Calculations with PET-OMat-S in UPET 0.3.1 determine the biaxial strain in the (100) plane that brings the volume per atom of LiFePO4 (Pnma) to 10.67 Å³ within 0.01 Å³. Only the settings -0.8, 0, +0.8 and +1.6 % are available for runs.

At 0 % the value is 10.77 Å³.

The result is too high, and stretching a crystal usually gives it more volume. The search therefore continues with -0.8 %, giving 10.67 Å³.

That matches 10.67 Å³ within tolerance, and the search stops here, after two runs.